Finding a crystal with a chosen electron affinity among films with (11-20) faces

Among 15 films with (11-20) faces, one with an electron affinity of 3.693 eV is wanted, to within 0.070 eV. The electron affinity is obtained for each candidate in turn with rSCAN, using GPAW 26.7.0. The structures used had previously been relaxed with PBE.

Earlier calculations provide the band gap of every candidate, as listed in the following table.

| candidate | crystal structure | film | band gap (eV) |
|---|---|---|---|
| InBP2(11-20) | R3m | 7.4 Å | 0.8 |
| SnGeSiC(11-20) | R3m | 7.5 Å | 0.3 |
| Cd2TeS(11-20) | R3m | 4.4 Å | 2.4 |
| BeTe(11-20) | wurtzite | 14.0 Å | 2.5 |
| GaCuTe2(11-20) | R-3m | 4.0 Å | 1.5 |
| AlGaAsN(11-20) | P3m1 | 7.2 Å | 0.7 |
| AlBN2(11-20) | R3m | 8.6 Å | 3.0 |
| GaAlSb2(11-20) | R3m | 11.0 Å | 0.8 |
| CaGa2Sb2(11-20) | R-3m | 4.4 Å | 1.0 |
| AlGaSbP(11-20) | R3m | 8.3 Å | 1.2 |
| AlP(11-20) | wurtzite | 11.7 Å | 2.2 |
| Al5In2N7(11-20) | – | 11 Å, In at the surface | 1.6 |
| Ga3AsP2(11-20) | P3m1 | 7.9 Å | 1.5 |
| ZnCdSe2(11-20) | R3m | 6.3 Å | 2.0 |
| AlN(11-20) | – | 11 Å, Al at the surface | 3.5 |

In earlier results for films with (11-20) faces, a smaller electron affinity was mostly found where the band gap was larger. This relation, limited to films with (11-20) faces, is used to select candidates.

First, InBP2(11-20) is calculated, giving an electron affinity of 4.467 eV.

The value is too high. A crystal with a larger band gap is taken next, ZnCdSe2(11-20) (2.0 eV), and gives 4.012 eV.

Joining the last two results by a straight line gives a band gap of about 2.8 eV for the target. AlBN2(11-20), with 3.0 eV, is the closest of those remaining and gives 2.336 eV.

A linear estimate based on the last two results puts the required band gap at about 2.2 eV. The nearest candidate left is AlP(11-20), with 2.2 eV, and the calculation gives 3.900 eV.

On a straight line through the two latest results, the target corresponds to a band gap of about 2.3 eV. Among the remaining candidates Cd2TeS(11-20) is nearest, with 2.4 eV. Its value is 3.646 eV.

This is the crystal sought, as its value is close enough to 3.693 eV.